**Determination of the biaxial strain in the (0001) plane at which SiO2 (P3_121) attains a target band gap**

It was to be determined at which biaxial strain in the (0001) plane the band gap of SiO2 (P3_121) comes to 5.81 eV within 0.01 eV. Calculations were performed with SIESTA at the PW91 level. Runs are available at -2.4, -1.2, 0, +1.2 and +2.4 % only.

The search was started at 0 %. The result was 5.76 eV.
The first value lies below the target. To establish which way to proceed, a second run was carried out at -2.4 %. The result was 5.86 eV.
A linear estimate from the two most recent runs gives about -1.2 %. Since -1.2 % is the nearest available setting, it was used. The result was 5.81 eV.
The tolerance is met, and the search is concluded with three runs in total.

The following table lists every run in the sequence in which it was carried out.

| strain (%) | band gap (eV) |
|---|---|
| 0 | 5.76 |
| -2.4 | 5.86 |
| -1.2 | 5.81 |